At what strain along [110] under uniaxial stress does the volume per atom of TiAl (P4/mmm) reach 16.104 Å³, to within 0.007 Å³? We answer this with calculations using r2SCAN in VASP 6.6.1. We can carry out runs at 0, +0.75, +1.5 and +2.25 % and at no other settings.

Starting at 0 %, we find 16.053 Å³. So far the value is too low. Physics gives a clear hint here: stretching a crystal usually gives it more volume. Following that hint, we move to +0.75 % and obtain 16.102 Å³. That is close enough to the target of 16.104 Å³, so we stop.